In this example we ask at which biaxial strain in the (100) plane the density of Ni3Sn3Sb (Cm) reaches 8.40 g/cm³, within 0.01 g/cm³. We answer the question with calculations using PET-OMat-S in UPET. Only the settings 0, +0.5, +1 and +1.5 % are available for the calculations.

A first calculation is made at 0 %. The result is 8.48 g/cm³. The value so far is too high. We know that stretching a crystal usually lowers its density, so the next setting to try is +0.5 %. It gives 8.44 g/cm³. A straight line through the last two results reaches the target at about +1.00 %. The nearest available setting is +1 %, which gives 8.40 g/cm³. Since this value is close enough to the target of 8.40 g/cm³, the search is complete. It took three runs.